Finding the share of K replaced by Cs at which K4Ag2BiSb (Amm2) reaches a target lattice parameter b

For K4Ag2BiSb (Amm2), the share of K replaced by Cs giving a lattice parameter b of 11.4781 Å within 0.0600 Å is located with PET-MAD-S 1.6 calculations in UPET 0.3.1. Calculations are available only at 0, 25, 50, 75 and 100 %.

A first run at 100 % gives 11.6656 Å.

With the first run at an end of the range and its value too high, the remaining candidates all lie on one side. 75 % comes next and yields 11.5200 Å.

The result matches the target of 11.4781 Å within tolerance, and no further runs are needed.